Goal: among 12 crystals of three elements, one with a band gap of 3.701 eV, within 0.200 eV. I run revPBE+D3(BJ) in SIESTA 5.4.2 on the candidates one after the other. Earlier calculations give the following formation energies for the candidates:

```
candidate  structure  formation energy (eV/atom)
Mg4As2S        P-6m2                       -0.59
CdHg2Te3        Imm2                       -0.12
RbIO3            R3m                       -0.92
Na3Ag2F5        R-3m                       -2.14
ZnSiN2        Pna2_1                       -0.99
RbCuO         I4/mmm                       -0.87
ZnGeN2        Pna2_1                       -0.34
Ga3AsP2         P3m1                       -0.34
K2Na3F5         R-3m                       -2.92
ZnSnN2        Pna2_1                       -0.13
Na3Li2F5        R-3m                       -2.97
Al3InO6           R3                       -2.60
```

From what I have seen before for crystals of three elements, the band gap tends to fall as the formation energy rises. I pick candidates on that basis. Starting with K2Na3F5, I get a band gap of 6.280 eV. To bring the value down I chose Na3Ag2F5, whose formation energy of -2.14 eV/atom is higher. Its result is 1.790 eV. A straight line through the last two results puts the target at a formation energy of about -2.47 eV/atom. Among those left, Al3InO6 comes nearest (-2.60 eV/atom), and it gives 3.549 eV. That matches 3.701 eV within tolerance, so I have my crystal.